At which pressure does the product of resistivity and mean free path of W (bcc) reach 7.70 ×10⁻¹⁶ Ω m², within 0.01 ×10⁻¹⁶ Ω m²? Calculations with PBEsol in the unnamed code answer this. Calculations can be done at 0, 2, 4 and 6 GPa and at no other setting.

The first value, obtained at 0 GPa, is 7.90 ×10⁻¹⁶ Ω m².

A value that is too high at the outermost setting leaves a single direction open. The search therefore continues with 2 GPa and obtains 7.80 ×10⁻¹⁶ Ω m².

A straight line through the two latest results crosses the target near 4.0 GPa. The closest available setting is 4 GPa, and it yields 7.70 ×10⁻¹⁶ Ω m².

With this value the target of 7.70 ×10⁻¹⁶ Ω m² is met, and no further run is needed.